Question: at what pressure does the minimum optical phonon frequency of Al2Cu (antifluorite) reach 340.30 cm⁻¹, within 4.00 cm⁻¹? I answered this with PBE+D3 calculations in VASP 6.6.1. The setting can only take the values 0, 5, 10 and 20 GPa.

Starting at 0 GPa gives 268.89 cm⁻¹.

Too low at the extreme setting means the remaining settings are all on one side. The next run uses 5 GPa and returns 290.14 cm⁻¹.

The last two runs, joined by a straight line, reach the target at roughly 16.8 GPa. At 20 GPa, the nearest possible setting, the result is 340.26 cm⁻¹.

This meets the target within the tolerance. Total: three runs.